For Nb3WO8 (C2/m), which share of Nb replaced by Ta gives a lattice parameter b of 5.656 Å within 0.002 Å? Calculations with r2SCAN in the unnamed code answer this. The calculations cover 0, 33.3, 66.7 and 100 %. No other settings are available.

The first run is at 0 %. It gives 5.662 Å.

The first run used a setting at the end of the range. Its result was too high. Only settings on one side remain. The next run uses 33.3 %. It gives 5.655 Å. The result is close enough to 5.656 Å. The search ends here, after two runs.